Which of these 13 crystals of two elements has a longitudinal speed of sound of 3.24 km/s, within 0.20 km/s? We find out by calculating longitudinal speed of sound for one candidate after another with PBEsol in VASP. Let's start from what we have: the volume per atom of every candidate, known from earlier calculations.

| candidate | structure | volume per atom (Å³) |
|---|---|---|
| SnP | rock salt | 20.982 |
| PbS | rock salt | 25.708 |
| NiW3 | Cu3Au type | 14.418 |
| AgMo3 | Pm-3n | 15.496 |
| In2Ir | P4/mmm | 20.008 |
| WSi | CsCl type | 13.944 |
| VRh3 | Cu3Au type | 13.241 |
| AlW | Cmmm | 15.087 |
| Rb2O | antifluorite | 25.073 |
| SiSn | zinc blende | 26.970 |
| NbAl3 | I4/mmm | 15.652 |
| LaIn | CsCl type | 29.541 |
| GeO2 | Pa-3 | 8.720 |

Earlier results for crystals of two elements show that those with a larger volume per atom mostly have a lower longitudinal speed of sound. We can use that to guide the choice.

1. We start with In2Ir, and its longitudinal speed of sound comes out at 3.89 km/s.
2. The value being too high, the search turns to Rb2O, which has a larger volume per atom (25.073 Å³). Its calculated value is 3.13 km/s.

This crystal fits, and the search ends after two runs.